Target: a density of 5.55 g/cm³, with a tolerance of 0.10 g/cm³, from a pool of 10 crystals of space group R-3 that contain oxygen. We calculate candidates one by one with PET-OMat-S in UPET.

For all candidates the mean atomic mass is known in advance:

| candidate | mean atomic mass (u) |
|---|---|
| Li8TaO6 | 22.2 |
| Li8SnO6 | 18.0 |
| Li2TaNbO6 | 38.4 |
| WTeO6 | 50.9 |
| Ba2TaBiO6 | 76.1 |
| La2AlNiO6 | 45.9 |
| Ca2LaFeO6 | 37.1 |
| NbAg2BiO6 | 61.4 |
| Ag2WSnO6 | 61.4 |
| CaLa2FeO6 | 47.0 |

Among crystals of space group R-3 that contain oxygen, a higher mean atomic mass has mostly gone with a higher density in earlier results. That guides which candidate we try.

1. For La2AlNiO6, the first candidate, the density is 6.59 g/cm³.
2. Too high. We move to a lower mean atomic mass and take Ca2LaFeO6, with 37.1 u, which gives 4.51 g/cm³.
3. Drawing a line through the last two points, the target sits near a mean atomic mass of 41.5 u. Li2TaNbO6 comes closest with 38.4 u and gives 5.82 g/cm³.

After three runs, the picture is this: the rule points to a mean atomic mass somewhere from 37.1 u to 38.4 u, and we have no untried candidate inside that range. The nearest result came from Li2TaNbO6, with 5.82 g/cm³.